The task is to find the share of Pt replaced by Rh that puts the density of Pt (fcc) at 18.49 g/cm³, with a tolerance of 0.40 g/cm³. We calculate with PBEsol, using VASP. The available settings are 0, 25, 50, 75 and 100 %. There are no runs at any other setting.

We start at 0 %. That gives 21.57 g/cm³. Too high at an extreme setting means the search can only move one way. The next run uses 50 % and returns 17.37 g/cm³.

A straight line through the last two runs reaches the target at about 37 %. The nearest available setting is 25 %, which gives 19.53 g/cm³. The search ends without a match. The target of 18.49 g/cm³ falls between the results for 25 % and 50 %, which are neighbours, but both miss the tolerance. 25 % comes closest with 19.53 g/cm³. Interpolating linearly gives about 37 % for the target.

All runs so far, in the sequence in which they were made, are collected below.

```
share replaced (%)  density (g/cm³)
0                             21.57
50                            17.37
25                            19.53
```